Which of 11 crystals that contain germanium has a volume per atom of 18.1 Å³, to within 0.7 Å³? To answer this, the volume per atom is calculated candidate by candidate with MACE-MPA-0, using MACE.

The candidates are listed below together with their mean atomic mass, which is known beforehand.

```
candidate     structure  mean atomic mass (u)
GeC                R-3m                 42.32
GeSn3C2              Cm                 75.46
ScTaGe2O6          Pmm2                 46.72
Ti2GeSnO8          Pmmm                 34.59
HfSi4Ge3O16          P1                 31.86
TiWSi2Ge2          P4mm                 72.19
Li8SiGeO8          Amm2                 15.79
Ge4Bi3SbTe10         Pm                128.62
Ca3GeS             Pnma                 44.98
PdRuSiGe           P4mm                 77.05
ZrTiGe2            Pmmn                 71.09
```

The choice of candidate follows a trend seen in earlier results for crystals that contain germanium: where the mean atomic mass is higher, the volume per atom is mostly larger as well.

For Ge4Bi3SbTe10, with which the search opens, the result is 33.4 Å³. To bring the value down toward the target, a crystal with a lower mean atomic mass is chosen next: ZrTiGe2, at 71.09 u, which gives 17.7 Å³. The crystal therefore matches the target within the tolerance and is the one the search was looking for.